Which of these 8 crystals that contain cadmium has a formation energy of -0.416 eV/atom, within 0.060 eV/atom? We find out by calculating one candidate after another with MACE-MPA-0 in MACE 0.3.16. Earlier calculations give the mean nearest-neighbour distance for each candidate, as follows.

| candidate | mean nearest-neighbour distance (Å) |
|---|---|
| HgCdTe2 (P6_3mc) | 2.879 |
| CdCu2SnO4 (P4mm) | 2.040 |
| Zn3CdSi2Ge2O12 (P1) | 1.880 |
| CdAuSn (P6_3/mmc) | 2.964 |
| LiCdO2 (R-3m) | 2.244 |
| HfCd4SnO8 (P2/m) | 2.154 |
| Ba2CdOsO6 (Fm-3m) | 2.192 |
| CdGeTeSe (R3m) | 2.814 |

In earlier results for crystals that contain cadmium, mean nearest-neighbour distance and formation energy mostly rise together: a larger mean nearest-neighbour distance, a higher formation energy. That tells us where to look. Starting with CdAuSn, we get a formation energy of -0.050 eV/atom. Too high. So next a crystal with a smaller mean nearest-neighbour distance: CdGeTeSe, whose mean nearest-neighbour distance is 2.814 Å. It gives -0.276 eV/atom. Too high, so we go to a smaller mean nearest-neighbour distance: LiCdO2 (2.244 Å), which gives -1.181 eV/atom. After three runs, the search ends without a match. The rule behind the search, together with the results, puts the mean nearest-neighbour distance of the wanted crystal between 2.244 Å and 2.814 Å, and no candidate we have not yet tried lies in that interval. The nearest result was for CdGeTeSe, with -0.276 eV/atom.